**Screening crystals of space group Imm2 for a chosen longitudinal speed of sound**

Task: find which of 10 crystals of space group Imm2 had a longitudinal speed of sound of 7.39 km/s, within 0.10 km/s. The longitudinal speed of sound was calculated with PET-OMat-S+D3(BJ) in UPET, one candidate at a time. Known beforehand, the mean atomic mass of each candidate is listed below.

| candidate | mean atomic mass (u) |
|---|---|
| Cd2HgTe2S | 119 |
| CuSi2P3 | 35 |
| Al3Ga2As3P2 | 51 |
| ScAlGaN3 | 31 |
| AlGa4In2Sb7 | 99 |
| AlGa4In2N7 | 45 |
| Zr3Ge3N8 | 43 |
| AlGa4In2As7 | 76 |
| AlGa4In2P7 | 54 |
| Al5AsP4 | 33 |

For crystals of space group Imm2, earlier results showed mean atomic mass and longitudinal speed of sound moving in opposite directions: where the mean atomic mass was higher, the longitudinal speed of sound was mostly lower. The candidates were chosen accordingly.

1. First candidate: CuSi2P3. Its longitudinal speed of sound came out as 7.14 km/s.
2. To bring the value up toward the target, a lower mean atomic mass was tried: ScAlGaN3, at 31 u, which gave 8.94 km/s.
3. Since the value was too high, the next candidate needed a higher mean atomic mass. Al5AsP4, at 33 u, was run and gave 7.35 km/s.

The value fell within the tolerance, so the search ended with this crystal.